Here we search for the strain along [001] under uniaxial stress that gives TaC (rock salt) a Fermi velocity of 9.50 ×10⁵ m/s, within 0.01 ×10⁵ m/s. Each run is a calculation with PBE in CP2K 2026.2. For this question, the runs are limited to -1.5, 0, +1.5 and +3 %. Other settings cannot be computed here.

The calculation at 0 % comes first and gives 9.61 ×10⁵ m/s.

This value is above the target. With only one run, we cannot yet tell which direction helps, so we try −1.5 % next and get 9.67 ×10⁵ m/s.

A linear estimate based on the last two runs points to about +2.7 %. At +3 %, the nearest available setting, the result is 9.40 ×10⁵ m/s.

A straight line through the last two runs reaches the target at about +1.3 %. The nearest setting available is +1.5 %, and it gives 9.50 ×10⁵ m/s.

Good, that lies within the tolerance of the target value. The search ends here.

Below you will find all of the runs above, listed in the order in which they were done.

```
strain (%),mean Fermi velocity (×10⁵ m/s)
0,9.61
-1.5,9.67
3,9.40
1.5,9.50
```